Problem: find one of 14 silicon-doped crystals that contain nitrogen with a change in volume per atom of 5.834 %, allowing 0.500 %. Calculations use PBEsol in VASP, one candidate at a time.

Earlier calculations give the following values of distance to the site's neighbours for the candidates.

```
candidate	crystal structure	defect	mean distance to neighbours (Å)
Sc2Al2InN5	C2/m	Si-doped, cell of 30 atoms	2.4435
Ti2CN	P4/mmm	Si-doped, cell of 32 atoms	2.2909
InAlN2	P3m1	Si-doped, cell of 32 atoms	1.8367
Sc2Al3GaN6	Amm2	Si-doped, cell of 24 atoms	2.4524
In5BP2N4	P3m1	Si-doped, cell of 36 atoms	1.7951
GaAlN2	Pmn2_1	Si-doped, cell of 32 atoms	1.7844
BN	wurtzite	Si-doped, −0.75% biaxial strain in the (0001) plane, cell of 36 atoms	1.8197
AlBN2	P3m1	Si-doped, −1% biaxial strain in the (0001) plane, cell of 36 atoms	1.8255
TaCr3CN3	P3m1	Si-doped, cell of 32 atoms	2.3086
Al2PN	P3m1	Si-doped, −2% biaxial strain in the (0001) plane, cell of 36 atoms	1.8048
Li3BN2	I4_1/amd	Si-doped, cell of 24 atoms	1.8731
AlBPN	R3m	Si-doped, cell of 28 atoms	1.9561
AlGa2N3	I-4m2	Si-doped, cell of 30 atoms	1.7836
AlGa5PN5	R3	Si-doped, cell of 24 atoms	1.8831
```

For silicon-doped crystals that contain nitrogen, earlier results indicate that the change in volume per atom is mostly larger where the distance to the site's neighbours is larger. The choice of candidates follows this trend. A first calculation, for Si-doped Al2PN, yields a change in volume per atom of -0.056 %. The result falls short of the target. We therefore choose Si-doped AlBPN, whose distance to the site's neighbours is larger (1.9561 Å), and obtain 5.324 %. The result is below target, so a larger distance to the site's neighbours is called for. Si-doped Ti2CN has 2.2909 Å and comes out at 3.643 %. Contrary to the expected trend, Si-doped Ti2CN lies further from the target. The distance to the site's neighbours alone does not decide the outcome, and we proceed. Since that falls short, I pick Si-doped Sc2Al2InN5, with the larger distance to the site's neighbours of 2.4435 Å. Its result is 6.106 %. The search therefore ends with this crystal.